**On the biaxial strain in the (001) plane required for a given mean nearest-neighbour distance of CdHg3Se4 (P-43m)**

For CdHg3Se4 (P-43m), the biaxial strain in the (001) plane is sought at which the mean nearest-neighbour distance comes to 2.619 Å, within 0.001 Å. Each run is a calculation with Stillinger-Weber in LAMMPS 22 Jul 2025. The set of settings at which calculations were possible is limited to -1.5, -1, -0.5 and 0 %.

Calculated at 0 %, the value is 2.627 Å. The search has so far produced a value that is too high. As stretching a crystal usually moves its atoms apart, the next run is made at -0.5 %, which returns 2.623 Å.

A linear estimate from the last two runs places the target near -1.00 %. The closest setting that can be used is -1 %, and there the value is 2.619 Å. The target is thus reached within the tolerance, and the search ends here.